# Selecting from crystals of space group Pnma by minimum direct gap

To find a minimum direct gap of 1.3 eV within 0.1 eV among 10 crystals of space group Pnma, candidates are calculated one at a time with rev-vdW-DF2 in CP2K. For all candidates, the mean atomic mass is known beforehand and listed below.

| candidate | mean atomic mass (u) |
|---|---|
| Ga2Se3 | 75.27 |
| Sb2Se3 | 96.09 |
| Ba2CdS3 | 80.54 |
| GeS | 52.34 |
| MoO3 | 35.99 |
| PbH3F | 45.84 |
| Sc2Se3 | 65.37 |
| SbSI | 93.57 |
| GeTe | 100.11 |
| SrZrO3 | 45.37 |

Since earlier results for crystals of space group Pnma show that a higher mean atomic mass mostly goes with a smaller minimum direct gap, the choice follows this trend.

Ga2Se3 comes first and gives 0.9 eV. Too low. The next candidate has a lower mean atomic mass: GeS, at 52.34 u, gives 1.3 eV. This is the crystal sought, and the search ends.